Using VASP 6.6.1 at the r2SCAN level, we search for the pressure at which CoCu (Cmmm) attains a maximum atomic spin moment of 1.766 μB, to within 0.005 μB. Structural relaxation was carried out beforehand at the PBEsol level. Runs are available exclusively at 0, 5, 10 and 20 GPa, and no intermediate settings were examined.

A first run is performed at 0 GPa and gives 1.869 μB. The starting setting lay at the end of the available range and produced a value that was too high. Only settings on one side are thus admissible, and 5 GPa, tested next, gives 1.836 μB.

A straight line through the last two runs reaches the target at approximately 15.6 GPa. The nearest available setting, 20 GPa, gives 1.767 μB. The result agrees with 1.766 μB to within the tolerance, so the search ends here, after three runs in total.

The runs described above are listed below in the order in which they were carried out.

```
pressure (GPa),max. spin moment of an atom (μB)
0,1.869
5,1.836
20,1.767
```